### Biaxial strain in the (0001) plane required for a target volume per atom in TaN (P-62m)

The question was at which biaxial strain in the (0001) plane the volume per atom of TaN (P-62m) reached 10.60 Å³, within 0.02 Å³. It was answered with LDA calculations in Quantum ESPRESSO. Runs were available for -3, -2, -1 and 0 %, and only for these.

At 0 %, the starting point, the result was 10.92 Å³. −2 % was run next and gave 10.60 Å³. It lay on the side indicated by physics, since stretching a crystal usually gives it more volume and the value so far had been too high. With 10.60 Å³ at −2 %, the target of 10.60 Å³ was met. In total, two runs were made.